The aim here is to find the pressure at which NiPdSi2 (P2_1) has a volume per atom of 12.8 Å³, within 0.1 Å³. The calculations use PET-OMat-S in UPET. We only have calculations at 0, 4, 8 and 12 GPa, so those are the settings to choose from.

Starting at 12 GPa, we get 12.2 Å³. The value so far is too low. Since pressure lowers the volume per atom, the next setting to try is 8 GPa, which gives 12.4 Å³. Going by a straight line through the last two runs, the target should be at about 0.0 GPa. Running at the nearest setting, 0 GPa, gives 13.0 Å³. From the last two runs, a linear estimate gives roughly 2.7 GPa. The next run is at 4 GPa, the nearest available, and gives 12.7 Å³. This lands within the tolerance around the target of 12.8 Å³, so no further runs are needed.